The question here is at which shear strain between [0001] and [1-100] the minimum optical phonon frequency of ZrRuN2 (R-3m) reaches 123.8 cm⁻¹, within 0.6 cm⁻¹. We'll answer it with PBEsol calculations in VASP. Keep in mind that the choices are 0, +1.2, +2.4 and +3.6 %. We can't do a run at any other setting.

At 0 %, the result is 131.3 cm⁻¹. Too high on the first try, and that was at the end of the range, so there is nothing further in that direction. We go to +1.2 %, which comes out at 127.7 cm⁻¹. A straight line through the last two runs hits the target at about +2.5 %. The nearest setting we can use is +2.4 %, which gives 124.1 cm⁻¹. This result meets the target within the tolerance, and with three runs made, we're finished.